A crystal with a set formation energy among crystals that contain niobium

Which of 10 crystals that contain niobium has a formation energy of -0.8762 eV/atom, within 0.0800 eV/atom? Formation energy is calculated one candidate at a time with r2SCAN in VASP. The table gives the mean nearest-neighbour distance of each candidate, taken from earlier calculations.

| candidate | mean nearest-neighbour distance (Å) |
|---|---|
| ZrNbMo2N4 (P4/mmm) | 2.1810 |
| NbVPC (R3m) | 2.2226 |
| Zr3NbN4 (Pm-3m) | 2.2719 |
| La2TaNbO8 (P2) | 2.0012 |
| Nb3Ir3Si2GeSn (Pm) | 2.4952 |
| ScNbPb2O6 (Pmm2) | 2.0405 |
| TaNbAsP (Imm2) | 2.5552 |
| TiNb4VN6 (Pmm2) | 2.1384 |
| ZrNbPb2O6 (P4/mmm) | 2.2103 |
| ZrTi2NbSi8 (Amm2) | 2.5142 |

Earlier results for crystals that contain niobium show that those with a larger mean nearest-neighbour distance mostly have a higher formation energy. This guides the choice.

Beginning with ScNbPb2O6, the result is -2.5511 eV/atom.

The value lies below the target, and a candidate with a larger mean nearest-neighbour distance is taken: Zr3NbN4 (2.2719 Å), which gives -1.7712 eV/atom.

By a straight line through the last two points, the target lies near 2.5375 Å in mean nearest-neighbour distance. TaNbAsP (2.5552 Å) is nearest and gives -0.8847 eV/atom.

This crystal meets the target of -0.8762 eV/atom within tolerance. Search ends.